### Looking through crystals of space group Pmm2 for the right mean nearest-neighbour distance

The question was which of 13 crystals of space group Pmm2 had a mean nearest-neighbour distance of 2.5446 Å, within 0.0300 Å. We calculated the mean nearest-neighbour distance one candidate at a time, with PBEsol in the unnamed plane-wave code. This was the mean atomic mass we already knew for each candidate:

| candidate | mean atomic mass (u) |
|---|---|
| W3MoO12 | 52 |
| CuAu3 | 164 |
| AlGa3SbP3 | 56 |
| ZrSnPb2O6 | 72 |
| ZrNb3N4 | 53 |
| CdAg5Ge2 | 100 |
| Hf3Nb | 157 |
| CdAg5Sn2 | 111 |
| Ti2Al3Co | 39 |
| ZnCuAgPt | 108 |
| CaMnAsBr | 62 |
| MnFeCo2Ni4 | 58 |
| Ga4BiSbAs2 | 95 |

The choice was guided by earlier results for crystals of space group Pmm2, where those with a higher mean atomic mass mostly also had a larger mean nearest-neighbour distance. We started with ZrNb3N4, which gave 2.1939 Å. It was too low, so we went for a crystal with a higher mean atomic mass. That was Ga4BiSbAs2, at 95 u, and it came out at 2.5380 Å. So this was the crystal we had been looking for.